The biaxial strain in its plane at which MgPbO2 (single layer) reaches the wanted band gap

I looked for the biaxial strain in its plane at which MgPbO2 (single layer) has a band gap of 1.912 eV, within 0.020 eV. The runs used PBEsol in VASP 6.6.1. Keep in mind that the settings are limited to 0, +1, +2 and +4 %.

At +4 %, the result was 1.579 eV.

The first run used a setting at one end of the range, and its value was too low. So only settings on one side are left. Next I tried +2 %. It gives 1.800 eV.

A straight line through the last two runs reaches the target at about +1.0 %. The nearest available setting is +1 %. It gave 1.922 eV.

This lies within the tolerance of the target. The search took three runs.